The aim is to find, among 12 crystals that contain silver, a crystal whose mean nearest-neighbour distance comes to 2.0832 Å within 0.0300 Å. The mean nearest-neighbour distance of one candidate at a time is calculated with PBEsol in VASP.

The following table lists the candidates together with their mean atomic masses, which were available beforehand.

<table>
<tr><th>candidate</th><th>structure</th><th>mean atomic mass (u)</th></tr>
<tr><td>Ag2PbS2</td><td>P-3m1</td><td>97</td></tr>
<tr><td>K4AgAuP2</td><td>C2/m</td><td>65</td></tr>
<tr><td>InAg7O4</td><td>P2/m</td><td>78</td></tr>
<tr><td>Ba2Ag2CS</td><td>P-6m2</td><td>89</td></tr>
<tr><td>AlInAg2W4O16</td><td>P2</td><td>56</td></tr>
<tr><td>Ca2AgIO6</td><td>Fm-3m</td><td>41</td></tr>
<tr><td>CoCu4AgSn2</td><td>R3m</td><td>82</td></tr>
<tr><td>LiCo2AgO4</td><td>C2/m</td><td>37</td></tr>
<tr><td>Sr2CoAg</td><td>P4/mmm</td><td>86</td></tr>
<tr><td>Cu3Ag</td><td>Pmmn</td><td>75</td></tr>
<tr><td>LiAgBi2O6</td><td>R3</td><td>63</td></tr>
<tr><td>Al2Cu2Ag2Au3</td><td>P3m1</td><td>110</td></tr>
</table>

In earlier results for crystals that contain silver, a larger mean nearest-neighbour distance mostly appears together with a higher mean atomic mass, and the search used this relation to decide which candidates to calculate.

For Al2Cu2Ag2Au3, the first crystal tried, the result is 2.6276 Å. Being above the target, this calls for a lower mean atomic mass. The next candidate is therefore InAg7O4, whose mean atomic mass of 78 u leads to 2.0819 Å. This crystal is the one that was looked for, and the search stopped here.